Here the task is to find, among 13 crystals that contain aluminium, a crystal with an effective electron mass of 0.310 mₑ, within 0.020 mₑ. The effective electron mass is calculated in VASP with PBEsol, candidate by candidate. The geometries come from an earlier relaxation with PBE.

The band gap of every candidate is known from previous calculations and is collected in the following table.

| candidate | band gap (eV) |
|---|---|
| K4Na2Al2As3P (Cm) | 1.051 |
| Al4AsP3 (Amm2) | 1.235 |
| AlGa4In3P8 (Pm) | 0.929 |
| LaAl2BiO6 (P4/nbm) | 2.783 |
| Al2InBN4 (Pm) | 1.964 |
| BeAl2O4 (P2_1/m) | 4.221 |
| AlGaIn2O6 (R3) | 1.910 |
| Al3InB2N6 (P3m1) | 0.981 |
| Sc2AlBiO6 (R3) | 2.748 |
| BaAl2SnO6 (R3) | 1.696 |
| YScAl2O6 (P-3m1) | 3.683 |
| LuAl3O6 (R3) | 4.703 |
| ScAlIn2N4 (P-42m) | 1.325 |

For crystals that contain aluminium, previous results indicate that the effective electron mass is mostly larger where the band gap is larger. The search uses this to select candidates.

1. The search starts with LaAl2BiO6, which gives 0.605 mₑ.
2. Too high a result calls for a smaller band gap. The choice falls on Al4AsP3, whose band gap is 1.235 eV, and it gives 0.303 mₑ.

With this result the search is complete after two runs, and this crystal is the one sought.